Finding a crystal with a target Debye temperature among crystals of three elements

In this example we have 14 crystals of three elements and want to find one whose Debye temperature is 306.5 K, within 10.0 K. The Debye temperature is calculated for one candidate at a time, using PET-OMat-S in UPET.

Before we start, it helps to look at what earlier calculations tell us. The following table gives the mean nearest-neighbour distance for each candidate.

```
candidate  structure  mean nearest-neighbour distance (Å)
Co3IrSi4          Pm                                 2.30
VCu4O4           I-4                                 1.91
Ga7Sb3P4         R3m                                 2.46
TaNbO4        I4_1md                                 2.02
HfTiN2          P2/m                                 2.17
Fe2TeSe        P-6m2                                 2.57
NbPtSi2       P4/mmm                                 2.68
TiCo8Mo3        P3m1                                 2.45
Co6SiGe2         P-6                                 2.38
Ti4CS          I-4m2                                 2.15
Co2Cu2N       P4/mmm                                 2.04
LaPt2Si         R-3m                                 2.68
Ti2NiW        P4/mmm                                 2.68
TiVC            P3m1                                 2.06
```

We can let earlier results guide the search. Among crystals of three elements, those with a larger mean nearest-neighbour distance have mostly shown a lower Debye temperature.

We begin with Co3IrSi4, whose Debye temperature comes out as 489.8 K. This is too high, so we next try a crystal with a larger mean nearest-neighbour distance: LaPt2Si, whose mean nearest-neighbour distance is 2.68 Å. It gives 205.2 K. From a linear estimate based on the last two results, the target lies at a mean nearest-neighbour distance of about 2.54 Å. Among those left, Fe2TeSe is nearest (2.57 Å) and gives 191.6 K. For Fe2TeSe the rule of thumb fails, since the value moved away from the target. We keep in mind that the mean nearest-neighbour distance is not all that counts and continue. To bring the value up toward the target, we pick a crystal with a smaller mean nearest-neighbour distance, namely Co6SiGe2 with 2.38 Å. It yields 466.7 K. Estimate by straight line: mean nearest-neighbour distance ≈ 2.49 Å. Next Ga7Sb3P4 (2.46 Å): 306.1 K. This crystal therefore meets the target of 306.5 K within the tolerance, and the search stops after five runs.